## Which of the crystals of space group P-6m2 has the wanted transverse speed of sound

We look among 16 crystals of space group P-6m2 for one with a transverse speed of sound of 2.015 km/s, within 0.100 km/s. The transverse speed of sound is calculated with PBEsol in GPAW 26.7.0, one candidate after another.

The table below lists the volume per atom of each candidate, as known from earlier calculations.

<table>
<tr><th>candidate</th><th>volume per atom (Å³)</th></tr>
<tr><td>Fe3Ge2</td><td>13.128</td></tr>
<tr><td>Y4P2Se3</td><td>25.836</td></tr>
<tr><td>CaLiGa</td><td>22.715</td></tr>
<tr><td>NaSn2AsBr2</td><td>27.549</td></tr>
<tr><td>CaLiAs</td><td>21.131</td></tr>
<tr><td>Ba2AuPtAs2</td><td>26.175</td></tr>
<tr><td>KSnPBr2</td><td>31.621</td></tr>
<tr><td>TiTaSi2</td><td>15.163</td></tr>
<tr><td>Cr3Ge2</td><td>13.513</td></tr>
<tr><td>BaScGeH</td><td>21.980</td></tr>
<tr><td>MgCuSe2</td><td>21.725</td></tr>
<tr><td>RbSn2AsBr2</td><td>31.041</td></tr>
<tr><td>KSn2AsBr2</td><td>29.964</td></tr>
<tr><td>ZrNb3N4</td><td>10.664</td></tr>
<tr><td>TiMoSi2</td><td>14.568</td></tr>
<tr><td>CsSn2AsBr2</td><td>32.287</td></tr>
</table>

Among crystals of space group P-6m2, a larger volume per atom mostly goes with a lower transverse speed of sound, as earlier results show. This tells us which candidates to try first.

The search opens with NaSn2AsBr2, which gives 1.652 km/s. To raise the value, the next candidate is Ba2AuPtAs2, with a smaller volume per atom, namely 26.175 Å³. Its result is 1.944 km/s. Since the result falls within the tolerance, the search ends with this crystal.